What pressure gives YSc2InN4 (P4mm) the lattice parameter c we are after

The question was at which pressure the lattice parameter c of YSc2InN4 (P4mm) reaches 9.323 Å, to within 0.008 Å. I've tried to answer it with revPBE calculations in GPAW. I should mention that I'm limited to 0, 2.5, 5 and 7.5 GPa, and runs at any other setting aren't possible.

I started at 0 GPa, which gave 9.430 Å. So far the value had come out too high. As pressure usually shortens the lattice parameters, the sensible next step was 2.5 GPa, and that run gave 9.371 Å. Drawing a straight line through the last two results gives about 4.5 GPa for the target. The closest setting I could use was 5 GPa, and there the result was 9.320 Å. That falls within the tolerance, so no further runs were needed.